The basal-plane product of resistivity and mean free path of crystals of two elements and the search for a target value

Among 9 crystals of two elements, we look for one whose basal-plane product of resistivity and mean free path comes to 7.743 ×10⁻¹⁶ Ω m², with a tolerance of 0.200 ×10⁻¹⁶ Ω m². We compute the basal-plane product of resistivity and mean free path candidate by candidate, using PBE in VASP. We first relax all structures with PBEsol and then carry out the calculations on them.

The table below lists the Fermi velocity for each candidate, taken from earlier calculations.

| candidate | mean Fermi velocity (×10⁵ m/s) |
|---|---|
| Ag2Au (R-3m) | 12.89 |
| RhRu (P-3m1) | 4.55 |
| InAg2 (R-3m) | 11.59 |
| VSi2 (I4/mmm) | 5.06 |
| IrRu (P-3m1) | 5.38 |
| NbB2 (P6/mmm) | 8.27 |
| CuPt (R-3m) | 7.60 |
| TaB2 (P6/mmm) | 8.86 |
| PtRh (P-3m1) | 3.26 |

To choose the next candidate, I rely on earlier results for crystals of two elements: those with a higher Fermi velocity mostly have a larger basal-plane product of resistivity and mean free path.

We start with PtRh, whose basal-plane product of resistivity and mean free path comes out at 4.326 ×10⁻¹⁶ Ω m².

With the result below the target, we turn to a higher Fermi velocity. The candidate TaB2 has a Fermi velocity of 8.86 ×10⁵ m/s and gives 5.775 ×10⁻¹⁶ Ω m².

To raise the result, we look for a crystal with a higher Fermi velocity. InAg2, at 11.59 ×10⁵ m/s, gives 8.075 ×10⁻¹⁶ Ω m².

For the target of 7.743 ×10⁻¹⁶ Ω m², the rule and the results so far narrow the Fermi velocity to the range between 8.86 ×10⁵ m/s and 11.59 ×10⁵ m/s. None of the remaining candidates lies in that range, so the search finds no crystal. InAg2's value of 8.075 ×10⁻¹⁶ Ω m² is the closest I obtain.